**The thickness of a film with (110) faces at which MgO (rock salt) reaches a target minimum direct gap**

This entry records a search for the thickness of a film with (110) faces that brings the minimum direct gap of MgO (rock salt) to 3.671 eV, with a tolerance of 0.006 eV. Each run uses HSE06@PBE in GPAW 26.7.0. All structures used here had previously been relaxed with PBEsol. The settings open to calculation are limited to 6, 8.9, 11.9 and 14.9 Å.

Starting at 14.9 Å, the result is 3.733 eV. With the first result too high at an end of the range, only one side of the settings was left to try. Setting 11.9 Å came next and yielded 3.716 eV.

This moved towards the target but fell short. A run further on, at 8.9 Å, gives 3.670 eV. This meets the target within the tolerance, so the search is complete after three runs.